Which of 10 crystals that contain gallium gives a refractive index of 1.97? We accept results within 0.03. Calculations use HLE16 in VASP 6.6.1, one candidate at a time. All calculations start from structures relaxed with r2SCAN. The table below shows the minimum direct gap for each candidate. These values come from earlier calculations.

| candidate | structure | minimum direct gap (eV) |
|---|---|---|
| YAl2Ga3N6 | P-4m2 | 2.6 |
| GaP | zinc blende | 2.3 |
| GaIn3O6 | R3 | 2.5 |
| LiGaSeS | I2_12_12_1 | 3.4 |
| ScAl2Ga3N6 | P-4m2 | 3.2 |
| AlGaCu2Te2Se2 | C2 | 1.4 |
| Ga2O3 | R-3c | 3.8 |
| Mg2GaAgS4 | I-42m | 3.6 |
| Mg2GaAuS4 | I-42m | 2.8 |
| Al2Ga3InN6 | P-4m2 | 2.2 |

For crystals that contain gallium, earlier results link minimum direct gap and refractive index. As the minimum direct gap rises, the refractive index usually falls. The choice follows that link.

Candidate 1 is Ga2O3. It gives 1.91. The result is below the target. The next candidate should have a smaller minimum direct gap. We take Mg2GaAgS4, whose minimum direct gap is 3.6 eV, and get 1.97. The result is close enough to the target. So this crystal is the one we wanted.